**Finding the share of Ag replaced by Li that gives Ag2PtH2 (Immm) the wanted lattice parameter a**

Goal: find the share of Ag replaced by Li that brings the lattice parameter a of Ag2PtH2 (Immm) to 4.63 Å within 0.02 Å, using LDA calculations in SIESTA 5.4.2. Runs are available only at 0, 25, 50 and 100 %.

My first setting was 0 %, which gives 4.70 Å. The first run was at the end of the setting range, and its value was too high. With only one direction left, I moved to 25 %, which gave 4.59 Å. I have to report that none of the settings fits. 0 % and 25 % are neighbours and bracket 4.63 Å, but both are outside tolerance. Of the two, 25 % is closer at 4.59 Å. A linear estimate between them gives about 16 %.